Goal: find the strain along [010] under uniaxial stress at which the uniaxial stress of AlCoCu4Ag2 (Pmm2) reaches −1.2 GPa, within 0.2 GPa. Calculations with PBEsol in VASP. The available settings are -1.5, -0.75, +0.75 and +1.5 %, and no others can be run.

Run 1: −1.5 %, result −2.5 GPa. As more stretching needs more tensile stress, a value that is too low calls for a step toward +0.75 %. That run gives 0.9 GPa. The last two runs put the target at about −0.64 % on a straight line. The closest setting, −0.75 %, gives −1.1 GPa. This is within tolerance of the target, so the search ends.

Below is each run from this entry, listed in the order it was made.

```
strain (%),uniaxial stress (GPa)
-1.5,-2.5
0.75,0.9
-0.75,-1.1
```